### Search over biaxial strain in the (10-10) plane for the density of SnS2 (CdI2 type)

SnS2 (CdI2 type), density. Want 4.22 g/cm³, within 0.01 g/cm³. Will scan biaxial strain in the (10-10) plane. HSE06+D3 calculations in VASP. The available settings are -1.6, -0.8, 0, +0.8 and +1.6 %. Nothing in between can be run.

Initial setting 0 %. Got 4.34 g/cm³.

So far the value is too high. We know that stretching a crystal usually lowers its density. That points to +1.6 %, which gives 4.22 g/cm³.

This meets the target of 4.22 g/cm³. Done after two runs.